The task is to find the pressure that puts the lattice parameter a of FeNi3 (R-3m) at 2.425 Å, with a tolerance of 0.002 Å. We calculate with PBEsol, using VASP. The available settings are 0, 3, 6, 9 and 12 GPa. There are no runs at any other setting.

First run, at 0 GPa: 2.458 Å.

We know that pressure usually shortens the lattice parameters. With the current value too high, that points to 3 GPa, and the run there gives 2.446 Å.

Draw a straight line through the last two points: it hits the target near 8.3 GPa. We take 9 GPa, the closest setting, and get 2.426 Å.

That meets the target of 2.425 Å within the tolerance, which ends the search.